The question is which biaxial strain in the (111) plane brings the minimum direct gap of MgSe (rock salt) to 2.56 eV, within 0.02 eV. Each run uses PBEsol in VASP 6.6.1. The search is limited to runs at -1.2, 0, +1.2 and +2.4 %.

A first calculation at 0 % yields 2.51 eV. One run cannot tell which way raises the value. A run at +2.4 % gives 2.05 eV. Wrong direction. The next run, at −1.2 % on the other side, gives 2.56 eV. That is close enough to 2.56 eV, within tolerance, so no further run is made.